## Target maximum zone-centre phonon frequency without LO shift among crystals that contain aluminium

The aim is to find a crystal among 11 crystals that contain aluminium whose maximum zone-centre phonon frequency without LO shift is 389 cm⁻¹, accurate to 20 cm⁻¹. Candidates are run one at a time with LDA in Quantum ESPRESSO. For every candidate, the mean atomic mass is known in advance and is listed below.

| candidate | structure | mean atomic mass (u) |
|---|---|---|
| AlCuGe | half-Heusler | 54.4 |
| Al3GaIn2N6 | P3m1 | 38.7 |
| Al3As2P | Imm2 | 43.6 |
| GaAlP2 | Pmc2_1 | 39.7 |
| LaAlH6 | R-3m | 21.5 |
| AlGa2N3 | P3m1 | 34.7 |
| Al2CoCu | Heusler | 44.1 |
| GaAlN2 | Pmc2_1 | 31.2 |
| Al3InN4 | Pm-3m | 31.5 |
| GaAlN2 | P-6m2 | 31.2 |
| Al2CoNi | P4/mmm | 42.9 |

In earlier work on crystals that contain aluminium, the maximum zone-centre phonon frequency without LO shift has generally been lower where the mean atomic mass is higher, so we pick candidates with that in mind.

A first calculation, for GaAlP2, yields a maximum zone-centre phonon frequency without LO shift of 442 cm⁻¹. This is above the target, so we move to a crystal with a higher mean atomic mass, namely Al2CoNi (42.9 u), which gives 397 cm⁻¹. This crystal is the one sought, which ends the search after two runs.